# Selecting among crystals of space group R3m by minimum optical phonon frequency

The aim here is to find which of 13 crystals of space group R3m has a minimum optical phonon frequency of 60 cm⁻¹ within 3 cm⁻¹, calculating the minimum optical phonon frequency with PET-MAD-S 1.6 in UPET for one candidate at a time. Previous calculations supply the volume per atom for all candidates, listed in the table that follows.

| candidate | volume per atom (Å³) |
|---|---|
| Al2GaIn2P5 | 22.5 |
| Ga4InSb3As2 | 27.6 |
| MgZn3HgTe5 | 30.9 |
| Ga3InSb2N2 | 20.5 |
| GaAlP2 | 20.4 |
| TiTa2NbN4 | 10.5 |
| MgZn2BeS4 | 19.0 |
| MgGaInO4 | 11.6 |
| GaAlAs2 | 22.9 |
| Al3GaInP5 | 21.5 |
| Ga3In2N5 | 13.0 |
| HfVCN | 10.4 |
| AlIn3Sb3As | 31.7 |

Among crystals of space group R3m, a larger volume per atom has mostly gone along with a lower minimum optical phonon frequency in earlier results, which served as a guide in this search. The first calculation, for Ga4InSb3As2, gives a minimum optical phonon frequency of 32 cm⁻¹. Being too low, the result leads to Al2GaIn2P5, a candidate with a smaller volume per atom of 22.5 Å³. Its calculation gives 44 cm⁻¹. The value is too low, which points to a crystal with a smaller volume per atom, and MgZn2BeS4, whose volume per atom is 19.0 Å³, yields 59 cm⁻¹. This is the crystal that was sought, and the search ends here.